Calculations with PBE in Quantum ESPRESSO were used to find the thickness of a film with (110) faces that brought the ionisation energy of MgO (rock salt) to 4.660 eV, within 0.002 eV. Only the settings 4.5, 10.5, 16.5 and 22.5 Å were available for runs.

The first run, at 16.5 Å, gave 4.666 eV. Too high. With only one point the direction was not known, so a second run followed at 10.5 Å, giving 4.661 eV. That met the target within the tolerance. The search was closed after two runs.